This entry identifies which of 13 films with (11-20) faces has an electron affinity of 4.255 eV, within 0.100 eV. It calculates the electron affinity for one candidate at a time with r2SCAN in VASP. A separate method, PBE, supplies the relaxed crystal structures used here. Each candidate already has a calculated band gap from earlier work, listed here:

| candidate | crystal structure | film | band gap (eV) |
|---|---|---|---|
| La2Se2S(11-20) | P-6m2 | 9.3 Å | 1.549 |
| GaInTe2(11-20) | R-3m | 4.3 Å | 0.823 |
| GaAlN2(11-20) | – | 8 Å, Ga at the surface | 2.469 |
| AlIn4As3P2(11-20) | R3m | 4.2 Å | 2.060 |
| PbSb2O6(11-20) | P-31m | 8.1 Å | 2.651 |
| AlN(11-20) | wurtzite | 6.3 Å | 3.270 |
| AlGa2As3(11-20) | P3m1 | 10.2 Å | 1.110 |
| Al3AsP2(11-20) | P3m1 | 9.9 Å | 1.244 |
| BaMgC2O6(11-20) | R-3m | 5.1 Å | 4.623 |
| KCaCO3F(11-20) | P-6m2 | 12.9 Å | 4.626 |
| AlInSbP(11-20) | P3m1 | 4.3 Å | 1.992 |
| SnPb4Se5(11-20) | R-3m | 8.7 Å | 1.167 |
| Ga5As3P2(11-20) | R3m | 6.0 Å | 0.634 |

The search relies on a trend from earlier results for films with (11-20) faces: where the band gap is larger, the electron affinity is mostly smaller. The search starts with SnPb4Se5(11-20), whose electron affinity comes out at 3.588 eV. The result falls short of the target. The search moves to a smaller band gap and takes GaInTe2(11-20) (0.823 eV), which gives 4.721 eV. A straight line through the last two results reaches the target at a band gap near 0.964 eV. Nearest among those left is AlGa2As3(11-20) (1.110 eV), with a result of 4.217 eV. This crystal meets the target of 4.255 eV, so no further candidate follows.